For Fe6SnAs (P-6m2), which biaxial strain in the (0001) plane brings the volume per atom to 13.13 Å³, give or take 0.03 Å³? We find out by running PBE in VASP 6.6.1. Only the settings -3, -2, -1 and 0 % can actually be computed here.

Our first calculation is at 0 %, and it gives 13.27 Å³. We are too high at the moment. Recall that stretching a crystal usually gives it more volume. Following that, we try -2 % next, which gives 12.94 Å³. The last two runs, joined by a straight line, point to roughly -0.8 %. We take -1 %, the nearest option, which gives 13.11 Å³. This is within the tolerance, and no further runs are needed.

The following table gathers the runs discussed above and keeps the order in which they were run.

| strain (%) | volume per atom (Å³) |
|---|---|
| 0 | 13.27 |
| -2 | 12.94 |
| -1 | 13.11 |